**Tuning the volume per atom of NiSi (P2_13) by strain along [110] under uniaxial stress**

The question here is the strain along [110] under uniaxial stress at which the volume per atom of NiSi (P2_13) comes to 11.573 Å³, within 0.005 Å³. It is answered by calculations with PBE in VASP. Calculations can be done at -1.5, 0, +1.5 and +3 % and at no other setting.

The first run, at 0 %, gives 11.531 Å³.

It is known that stretching a crystal usually gives it more volume. With the current value too low, the search continues at +1.5 %, which yields 11.575 Å³.

With this value the target of 11.573 Å³ is met, and no further run is needed.